Our target is a density of 9.247 g/cm³ for TiTaNbC3 (I4mm), with a tolerance of 0.020 g/cm³. The setting we vary is the biaxial strain in the (001) plane, and each run uses LDA in VASP 6.6.1. In this workflow the setting can take the values -1.6, -0.8, 0, +0.8 and +1.6 % and nothing in between.

The first run, at 0 %, gives 9.420 g/cm³. The next run uses +0.8 %. It was chosen because the value so far is too high and because stretching a crystal usually lowers its density. The result is 9.299 g/cm³. That step helped but did not reach the target. A run further on, at +1.6 %, gives 9.179 g/cm³. The target of 9.247 g/cm³ lies between the results for +0.8 % and +1.6 %, which are neighbouring settings, but neither result is within the tolerance. The closer of the two is +0.8 %, with 9.299 g/cm³. A straight line between the two results reaches the target at about +1.15 %.

For reference, all of the runs are collected here in the order they were carried out.

```
strain (%)  density (g/cm³)
0                     9.420
0.8                   9.299
1.6                   9.179
```